Screening lead-doped crystals for a target substitution energy

Among 15 lead-doped crystals, one with a substitution energy of 3.19 eV (within 0.30 eV) is sought. Candidates are calculated one after the other with r2SCAN in the unnamed code. The following table lists the previously calculated change in volume per atom of each candidate.

| candidate | crystal structure | defect | change in volume (%) |
|---|---|---|---|
| Sn | diamond | Pb-doped, cell of 32 atoms | 0.532 |
| Al | I4/mmm | Pb-doped, cell of 36 atoms | 2.969 |
| GaIn2AsP2 | Cm | Pb-doped, cell of 36 atoms | 1.382 |
| AlCuS2 | I-42d | Pb-doped, cell of 32 atoms | 3.522 |
| AlSb | zinc blende | Pb-doped, cell of 54 atoms | 1.299 |
| GaAlAs2 | P3m1 | Pb-doped, cell of 48 atoms | 1.815 |
| InAgS2 | I-42d | Pb-doped, cell of 32 atoms | 1.459 |
| NiSi2 | fluorite | Pb-doped, cell of 48 atoms | 5.402 |
| GaInSb2 | R3m | Pb-doped, cell of 32 atoms | 1.323 |
| Al3Pt2 | P-3m1 | Pb-doped, cell of 45 atoms | 1.626 |
| FeCo | CsCl type | Pb-doped, cell of 32 atoms | 3.075 |
| NbN | NiAs type | Pb-doped, cell of 36 atoms | 2.539 |
| WSi2 | I4/mmm | Pb-doped, cell of 48 atoms | 2.882 |
| Au5Sn | R32 | Pb-doped, cell of 24 atoms | 1.320 |
| La2ScInO6 | P2_1/c | Pb-doped, cell of 40 atoms | 1.982 |

Previous results on lead-doped crystals were used as a guide. For these, a larger change in volume per atom has mostly been accompanied by a higher substitution energy.

Pb-doped GaAlAs2 was calculated first and gives 1.96 eV. Too low a value is obtained, so the search moves to a larger change in volume per atom. Pb-doped NbN, at 2.539 %, gives 6.56 eV. A straight line through the last two results puts the target at a change in volume per atom of about 2.009 %. Of the remaining candidates, Pb-doped La2ScInO6 comes nearest (1.982 %), and it gives 3.27 eV. This is therefore the crystal that was being looked for, with the target of 3.19 eV met within tolerance.